# A numerical search through films that contain germanium for a wanted ionisation energy

Aim: a crystal among 11 films that contain germanium with an ionisation energy of 9.6 eV, within 0.2 eV. Method: HSE06@PBE in GPAW 26.7.0, one candidate at a time. For the structures, I used those obtained earlier by relaxation with PBE. For each candidate the band gap is available from earlier calculations and is listed here.

| candidate | crystal structure | film | band gap (eV) |
|---|---|---|---|
| Si2Ge3Sn(100) | I-4m2 | 4.1 Å, H-capped | 2.089 |
| LiGeBO4(100) | I-4 | 9.1 Å | 5.068 |
| SiGe2Sn(110) | I-42d | 4.2 Å, H-capped | 2.431 |
| SiGe(11-20) | wurtzite | 5.9 Å, H-capped | 2.834 |
| Al4GeO8(001) | C2/m | 7.6 Å | 3.404 |
| Sr3Cd3Ge3Te8S4(100) | – | 13 Å, S at the surface | 1.338 |
| SiGe5(010) | Imm2 | 6.0 Å, H-capped | 1.876 |
| CsRbGeF6(110) | F-43m | 12.7 Å | 8.096 |
| Si4GeSn(100) | Imm2 | 8.1 Å, H-capped | 1.575 |
| MgGeP2(110) | I-42d | 4.1 Å | 2.055 |
| Ge5Te4S(010) | Cm | 4.2 Å | 1.235 |

Guide for the search: among films that contain germanium, earlier results show that a larger band gap mostly comes with a higher ionisation energy.

The first candidate is Si4GeSn(100), which gives 4.8 eV. The value is below the target. I move to CsRbGeF6(110), whose band gap is larger (8.096 eV), and obtain 10.0 eV. With the result above the target, I go to a smaller band gap and calculate Al4GeO8(001) (3.404 eV). It gives 7.9 eV. The last value is too low. I continue with LiGeBO4(100), whose band gap of 5.068 eV is larger, and get 8.6 eV. I stopped the search after four runs. The results and the search rule point to a band gap between 5.068 eV and 8.096 eV for a crystal with a value near 9.6 eV, yet no candidate I have not yet computed lies in this interval. Of the crystals computed, CsRbGeF6(110) came closest, with 10.0 eV.